At what share of In replaced by Al does the lattice parameter a of GaInP2 (Cm) come to 13.307 Å, within 0.020 Å? Calculations with PET-MAD-S 1.6 in UPET 0.3.1 answer this. Values exist only at 0, 33.3, 66.7 and 100 %, with no intermediate settings.

The first run, at 33.3 %, gives 13.141 Å. As the value is too low and the trend unknown, a second run at 66.7 % yields 12.963 Å.

A linear estimate places the target at about 2 %. The run at the nearest setting, 0 %, yields 13.299 Å. The result matches the target of 13.307 Å within the tolerance, so the search ends after three runs.

All runs are summarized below in the order in which they were carried out.

```
share replaced (%)	a (Å)
33.3	13.141
66.7	12.963
0	13.299
```